Our aim is a minimum direct gap of 1.29 eV for MoTeS (R3m), within 0.01 eV, by choosing the biaxial strain in the (0001) plane. We find the right setting through LDA calculations done with FLEUR. The crystal structures were not relaxed with the same method. That step had already been done with r2SCAN+D3(BJ). The settings open to us are limited to -2.4, -1.6, -0.8 and 0 %, so only these can be considered.

We start with 0 % and obtain 1.36 eV. Too high at the first, end-of-range setting. That leaves settings on one side only. The next, -1.6 %, gives 1.24 eV. Fitting a straight line to the last two points, we expect the target at roughly -0.93 %. The closest available choice, -0.8 %, yields 1.29 eV. That lies close enough to the target of 1.29 eV, and the search is complete after three runs.

All runs described above are summarised in the next table, in the order in which they were made.

| strain (%) | minimum direct gap (eV) |
|---|---|
| 0 | 1.36 |
| -1.6 | 1.24 |
| -0.8 | 1.29 |